Which of 10 crystals of space group I4/m reaches a Young's modulus of 204.2 GPa, within 10.0 GPa? To answer this, the Young's modulus is computed with PET-OMat-S in UPET for one candidate at a time.

For each candidate, the formation energy is known from previous calculations. The values are as follows.

```
candidate,formation energy (eV/atom)
Li4GaH4,-0.2391
Sc5As4Se,-1.4538
Fe4W,0.1137
LuSc4N5,-1.9513
Nb4CN4,-0.8036
Pt4W,-0.2974
Zr5CN4,-1.6660
Hf5CN4,-1.6813
CrNi4,-0.0187
Ta4NbC4,-0.6710
```

Since, among crystals of space group I4/m, the Young's modulus has mostly been lower where the formation energy is higher, the workflow takes this into account when choosing the next candidate.

The first candidate is Hf5CN4, whose Young's modulus comes out as 375.5 GPa.

With the last result too high, Pt4W is chosen next for its higher formation energy of −0.2974 eV/atom. Its calculation gives 257.6 GPa.

This is too high, so the next candidate should have a higher formation energy. The choice is Fe4W, whose formation energy is 0.1137 eV/atom, and it gives 200.6 GPa.

Since the result lies within the tolerance around the target of 204.2 GPa, this crystal is the one sought, and the search is complete.